The biaxial strain in the (001) plane at which the volume per atom of GeSnO3 (C2/m) reaches 13.36 Å³, within 0.01 Å³, is sought by calculations with vdW-DF-cx in SIESTA 5.4.2. Calculations are available for -1.5, -0.75, 0, +0.75 and +1.5 % only.

The first calculation, at +1.5 %, results in 13.64 Å³. The result is too high, and stretching a crystal usually gives it more volume. The next setting is therefore 0 %, for which 13.47 Å³ is obtained. The target is estimated at about −0.97 % by a straight line through the last two points. A run at −0.75 %, the nearest available setting, gives 13.41 Å³. A linear estimate from the last two runs places the target at about −1.38 %, so the nearest available setting, −1.5 %, is used. It gives 13.37 Å³. The target of 13.36 Å³ is met within the tolerance, and the search is stopped.